### Exercise: screening crystals of space group I-4 for a chosen band gap

Using PBE0 in PySCF, I calculate the band gap of 8 crystals of space group I-4 one by one until one comes to 2.575 eV, within 0.040 eV. I took crystal structures that had already been relaxed with PBEsol. The following table gives the known mean atomic mass of every candidate.

```
candidate,mean atomic mass (u)
CdHgSnS4,80.0
Al2CuAgSe4,67.7
ZnCdSn2Sb4,112.8
CdHgSnTe4,134.6
CdHgSnSe4,106.8
Al4SbAs2P,51.3
AlInCu2Te4,97.4
ZnCdGe2P4,55.9
```

For crystals of space group I-4, a higher mean atomic mass has mostly gone with a smaller band gap in earlier results, and this guides my choice. The first candidate is AlInCu2Te4, and its band gap comes out as 1.925 eV. The result is below the target. I therefore choose Al2CuAgSe4, with a lower mean atomic mass of 67.7 u, and get 2.586 eV. It matches the target of 2.575 eV within the tolerance, so this is the crystal I was looking for.